Selection of a crystal from crystals of space group C2/m by its band gap

For 10 crystals of space group C2/m, the aim is to find one with a band gap of 3.856 eV (tolerance 0.200 eV). The band gap was obtained one candidate at a time, using PBE in GPAW. The crystal structures had been relaxed beforehand with PBEsol, a different method from the one used here.

The known values of mean atomic mass for all candidates are given in the following table.

```
candidate   mean atomic mass (u)
Hf4Al6AgAu                 98.39
LaY5Nb2O14                 45.15
Sc2Ti2O7                   27.06
MgSiO3                     20.08
WPb2O5                     84.78
Ir3RuSi8                   75.20
InAsOF5                    37.59
Al6Ga                      33.09
InPOF5                     32.10
BaGeP2O8                   33.33
```

Previous results on crystals of space group C2/m were used as a guide. For these, a higher mean atomic mass has mostly been accompanied by a smaller band gap. Ir3RuSi8 was calculated first and gives 0.000 eV. The value is too low. A candidate with a lower mean atomic mass, MgSiO3 at 20.08 u, was calculated next and yields 4.676 eV. A linear estimate from the last two results places the target near a mean atomic mass of 29.75 u. The closest remaining candidate is InPOF5, at 32.10 u, which gives 2.868 eV. A straight line through the last two results puts the target at a mean atomic mass of about 25.53 u. Of the remaining candidates, Sc2Ti2O7 comes nearest (27.06 u), and it gives 3.725 eV. This crystal is thus the one that was sought, found after four runs.